Here the task is to find, among 11 crystals of space group R-3m that contain nitrogen, a crystal whose density is 5.6 g/cm³, with a tolerance of 0.3 g/cm³. Each candidate is calculated separately with optB88-vdW, running SIESTA. What I have to start with is the mean atomic mass of each candidate, listed below.

| candidate | mean atomic mass (u) |
|---|---|
| Zr2Hf2C3N | 73.68 |
| NbMoN2 | 54.22 |
| Sr2NCl | 56.17 |
| CrMoN2 | 43.99 |
| CaCN2 | 20.03 |
| Ba2N | 96.22 |
| Hf3TiN4 | 79.92 |
| ScGaN2 | 35.67 |
| Li5NCl2 | 14.95 |
| ZnSiN2 | 30.37 |
| Sr2NF | 52.06 |

Within crystals of space group R-3m that contain nitrogen, earlier results point to a trend: the mean atomic mass and the density mostly increase together. I choose the next candidate with this in mind.

1. The first candidate is CaCN2. It gives 2.3 g/cm³.
2. That is too low, so I turn to a crystal with a higher mean atomic mass: CrMoN2, at 43.99 u. It gives 7.6 g/cm³.
3. A straight line through the last two results puts the target at a mean atomic mass of about 34.95 u. Of the crystals left, ScGaN2 comes nearest, at 35.67 u, and it gives 5.5 g/cm³.

This is close enough to the target of 5.6 g/cm³, so I stop here with this crystal after three runs.